CaF2 (fluorite): the biaxial strain in the (111) plane that gives a wanted minimum direct gap

We searched for the biaxial strain in the (111) plane that brings the minimum direct gap of CaF2 (fluorite) to 7.372 eV within 0.010 eV, using PBEsol in Elk. The calculations are limited to -1, 0, +1 and +2 %.

First result: 7.479 eV, at 0 %. Since the value is too high and one run leaves the direction open, we test -1 % and get 7.523 eV. From a straight line through the last two runs, the estimate is +2.4 %. The run at +2 %, nearest to it, gives 7.340 eV. The results at 0 % and +2 % enclose the target. At +1 %, between them, we get 7.410 eV. No available setting reaches 7.372 eV within tolerance. It lies between the results for the neighbours +1 % and +2 %, of which +2 % is closer, with 7.340 eV. A straight line between them gives about +1.5 %.